**Search for a target minimum direct gap among crystals that contain selenium**

The aim is to find, among 13 crystals that contain selenium, one with a minimum direct gap of 0.223 eV to within 0.050 eV. Candidates are calculated one after another using rev-vdW-DF2 in VASP. Known from earlier calculations, the volume per atom of the candidates is as follows.

```
candidate,structure,volume per atom (Å³)
Mo2SeS3,P2_1/m,18.554
P8Se11S,P1,24.057
WMoTeSe3,P-3m1,21.715
GeSnBi4Se8,C2/m,27.862
BeSe,wurtzite,17.233
ScSbTeSe2,P2/m,27.646
Mo2TeSe3,P3m1,21.622
HfSn2Se6,P-3m1,25.910
WMo2Se6,Cm,20.533
Mo4Te5Se3,Pm,23.481
Ga4In4Se7S,Pm,26.883
Ga3In3Te2Se4,Cm,29.635
WTeSe,R3m,23.026
```

Previous results show a trend within crystals that contain selenium: a larger volume per atom mostly goes with a smaller minimum direct gap. The search uses this to choose.

For the first candidate, Ga4In4Se7S, the minimum direct gap comes out as 0.367 eV. Since the result exceeds the target, the next candidate is ScSbTeSe2, with a larger volume per atom of 27.646 Å³. Its result is 0.898 eV. The result for ScSbTeSe2 moved away from the target, against the rule of thumb, so the volume per atom is not all that determines the outcome. The search continues. A larger volume per atom is needed after this high result, and Ga3In3Te2Se4, at 29.635 Å³, is calculated next, giving 0.271 eV. The result matches the target of 0.223 eV within the tolerance, so this is the crystal that was looked for.